### Tuning the lattice parameter a of PH4F (P6_3mc) by share of P replaced by As

The task is to locate the share of P replaced by As for which the lattice parameter a of PH4F (P6_3mc) equals 5.93 Å, with a tolerance of 0.01 Å. All runs use PBE+D3(BJ) in the unnamed code. Runs can be carried out at 0, 25, 50, 75 and 100 %, and at no other settings.

The first run, at 50 %, gives 5.89 Å. The value is too low. Since one run alone does not indicate the direction, a second calculation follows at 25 %, yielding 5.84 Å. Drawing a straight line through the two most recent results puts the target near 70 %. The closest setting that can be used, 75 %, yields 5.93 Å. The result is close enough to the target value of 5.93 Å, so the search ends after three runs.

In order of execution, the runs are summarized in the table below.

```
share replaced (%)  a (Å)
50                   5.89
25                   5.84
75                   5.93
```